## Finding the biaxial strain in the (0001) plane at which MgGeN2 (R3m) reaches a chosen strain normal to the plane

Using UPET 0.3.1 with PET-MAD-S 1.6, several runs were made to find the biaxial strain in the (0001) plane at which MgGeN2 (R3m) has a strain normal to the plane of -0.310 %, allowing a difference of 0.070 %. Only a fixed set of settings is available for the runs, namely -2.4, -1.2, +1.2 and +2.4 %.

The first run, at -1.2 %, gives 0.394 %. Because a crystal that is stretched in a plane usually gets thinner across it, and the value at this point is too high, it makes sense to move to +2.4 %. This run gave -0.696 %. A linear estimate from the last two runs gives about +1.1 %. The next run is therefore made at +1.2 %, the nearest available setting, and gives -0.353 %. This result is close enough to the target of -0.310 %, and the search stops after three runs.